A target elastic constant C12 among crystals of four elements

The target is an elastic constant C12 of 84.3 GPa, with a tolerance of 3.0 GPa, among 12 crystals of four elements. Each candidate is calculated in turn with PBEsol in VASP.

Earlier calculations give the volume per atom for every candidate, as listed here.

| candidate | structure | volume per atom (Å³) |
|---|---|---|
| Zn2BeSeS2 | P3m1 | 18.569 |
| Al2InAsP2 | I-4m2 | 22.807 |
| Ba2CoWO6 | Fm-3m | 12.902 |
| AlBPN | P3m1 | 11.432 |
| Zn2AlAgS4 | I-42m | 19.948 |
| ScAlIn2N4 | P3m1 | 13.895 |
| Al2GaAs2P | P3m1 | 22.003 |
| CaZnTeSe | P3m1 | 31.539 |
| NaTi2BiO6 | P4/mmm | 11.511 |
| LiAg3H4F8 | R-3m | 12.362 |
| Mg2Cd2HgS5 | R3m | 24.026 |
| MgZn2Se2S | I-4m2 | 22.448 |

Guided by earlier results for crystals of four elements, the search assumes that a larger volume per atom mostly means a lower elastic constant C12.

1. The first candidate is Zn2BeSeS2, and its elastic constant C12 comes out as 51.4 GPa.
2. With the result too low, LiAg3H4F8 follows, having a smaller volume per atom of 12.362 Å³. It gives 35.0 GPa.
3. The result for LiAg3H4F8 moved away from the target, against the rule of thumb, so volume per atom is not all that counts. The search goes on. With the result too low, AlBPN follows, having a smaller volume per atom of 11.432 Å³. It gives 85.3 GPa.

This is the crystal that was looked for, so the search ends here.